Finding the shear strain between [110] and [001] that gives BaCaTi2O6 (P4/mmm) a chosen band gap

The task: find the shear strain between [110] and [001] at which BaCaTi2O6 (P4/mmm) has a band gap of 2.194 eV, to within 0.007 eV. We compute with r2SCAN+D3(BJ)-ATM in the unnamed code. The set of possible settings consists of 0, +1.8, +3.6 and +5.4 % and nothing in between.

A first run at 0 % returns 2.258 eV. We start at the end of the available settings, and the value comes out too high. The remaining settings all lie on one side, so we take +1.8 % next and find 2.231 eV. The linear estimate from the last two runs points to about +4.3 %. We run at +3.6 %, the closest available setting, and obtain 2.209 eV. A straight line through the last two runs reaches the target at about +4.8 %. The nearest available setting, +5.4 %, gives 2.173 eV. Between the neighbouring settings +3.6 % and +5.4 % the result passes the target 2.194 eV, but neither run lands within the tolerance. Of the two, +3.6 % gives the closer value, 2.209 eV. Interpolating linearly, we place the target at roughly +4.4 %.